We're looking through 17 crystals that contain boron for a volume per atom of 17.05 Å³, with a tolerance of 0.40 Å³. The volume per atom of each candidate is calculated with PET-MAD-S 1.6+D3(BJ) in UPET 0.3.1 as we go.

For every candidate, we already know the mean atomic mass, listed here:

```
candidate             mean atomic mass (u)
Al2B4AsN5 (Amm2)                     20.18
AlB7P2N6 (Cm)                        15.54
B2PN (Pmc2_1)                        16.65
AlGaB2N4 (Amm2)                      21.79
AlB7N8 (Imm2)                        13.42
BP (zinc blende)                     20.89
Al2B2SbAsN2 (Pmm2)                   37.53
ScAlB2N4 (Pm)                        18.70
In6BAs7 (R3m)                        87.44
AlB7P8 (Pmm2)                        21.90
AlB2PN2 (Cm)                         17.93
GaB5Sb3N3 (C2)                       44.26
AlBAs2 (P-4m2)                       46.91
Al2GaBN4 (I-42m)                     23.82
B7Sb4P3 (R3m)                        46.83
Ba3B2N4 (P2_12_12_1)                 54.40
Al4B4Sb3AsN4 (P-6m2)                 40.46
```

So for crystals that contain boron, earlier results say the mean atomic mass and the volume per atom mostly rise together. A higher mean atomic mass tends to mean a larger volume per atom, and we pick on that basis.

1. The first candidate is AlGaB2N4, and it gives 8.13 Å³.
2. The result lies below the target. The next candidate therefore has a higher mean atomic mass, namely Ba3B2N4 at 54.40 u, and gives 19.05 Å³.
3. A linear estimate from the last two results suggests a mean atomic mass of roughly 48.43 u. The nearest remaining candidate is AlBAs2, with 46.91 u, and it gives 17.76 Å³.
4. From a straight line through the last two results, we'd want a mean atomic mass around 42.79 u. That points to GaB5Sb3N3 (44.26 u), with a result of 18.15 Å³.
5. Here the rule of thumb fails, since GaB5Sb3N3 ends up further from the target, so something besides the mean atomic mass plays a part. Because the last value is too high, Al4B4Sb3AsN4 is chosen next for its lower mean atomic mass of 40.46 u, yielding 17.71 Å³.
6. The result exceeds the target, and the search turns to a lower mean atomic mass. The choice is Al2B2SbAsN2, at 37.53 u, which yields 17.06 Å³.

This is the crystal that meets 17.05 Å³, and we stop.